Adjusting the biaxial strain in the (110) plane to set the volume per atom of MoB (I4_1/amd)

The search concerned MoB (I4_1/amd): at which biaxial strain in the (110) plane would its volume per atom be 10.056 Å³, within 0.030 Å³? It was carried out with LDA in VASP 6.6.1. Only the settings -3.6, -2.4, -1.2 and 0 % were open to calculation.

At −2.4 %, the first calculation yielded 9.695 Å³. The current result was too low. As stretching a crystal usually gives it more volume, the setting was moved to −1.2 %, where the value came out at 9.865 Å³.

A linear estimate from the last two runs placed the target near +0.1 %. The run was made at the nearest available setting, 0 %, and gave 10.040 Å³. The result was therefore close enough to the target of 10.056 Å³, and no further runs were made.

The entries in the table below follow the sequence in which the calculations were performed.

| strain (%) | volume per atom (Å³) |
|---|---|
| −2.4 | 9.695 |
| −1.2 | 9.865 |
| 0 | 10.040 |